We look for the thickness of a film with (11-20) faces that brings the mean nearest-neighbour distance of Nb3CN2 (P-6m2) to 2.13 Å, with a tolerance of 0.01 Å. Each run uses SevenNet-l3i5 in SevenNet 0.13.0. For this task, you pick your runs from 4.5, 6, 7.5 and 9 Å and from nothing else.

The first run, at 7.5 Å, gives 2.15 Å. The value is above the target. A single run gives no direction, so you try 4.5 Å next and get 2.08 Å.

The target lies between the results at 4.5 Å and 7.5 Å, so the next run uses 6 Å, between the two. It gives 2.13 Å. That meets the target within the tolerance. The search ends here, after three runs.